To find which of 11 crystals that contain tin reaches a shear modulus of 82.4 GPa (within 3.0 GPa), I calculated candidates one after the other using SevenNet-l3i5 in SevenNet 0.13.0.

Here is the formation energy for each candidate, taken from earlier calculations:

```
candidate,structure,formation energy (eV/atom)
SiGe2SnO8,P2,-1.76
Si14GeSn,P-4m2,0.05
MgSnBi2,R3m,0.02
NbSnPb2O6,P4/mmm,-1.64
Ge3SnTe2S2,Pm,-0.19
Ni2AuSn,Ama2,-0.06
RbLaSn2O6,P4/mmm,-2.09
TiSi2SnO8,I-4m2,-2.41
MgHgGeSnO6,R3,-1.54
Ag3Pd3Sn2,Pmm2,-0.29
Mg2GeSnSe6,R3,-0.55
```

The guide here was a trend from earlier results for crystals that contain tin, in which a higher formation energy mostly comes with a lower shear modulus.

First up was Ni2AuSn, with a result of 22.9 GPa. To bring the value up, I chose NbSnPb2O6, with a lower formation energy of -1.64 eV/atom, and it gave 57.5 GPa. With the result too low, TiSi2SnO8 came next because of its lower formation energy (-2.41 eV/atom). It gave 81.5 GPa. That puts it within the tolerance, so I stopped the search with this crystal.